The task is to find the pressure at which H2C3S2 (P2_1/c) has a band gap of 1.22 eV, within 0.03 eV. Calculations with HLE17, run in VASP, provide the answer. These calculations start from structures that had already been relaxed with r2SCAN+D3(BJ). The available runs cover 0, 2, 4, 6 and 8 GPa and nothing in between.

A first run at 4 GPa returns 1.47 eV.

The result lies above the target, and one run cannot tell whether to raise or lower the setting. A second run at 8 GPa probes this and gives 1.24 eV.

With the target reached within the tolerance, no further runs are needed. In total the search took two runs.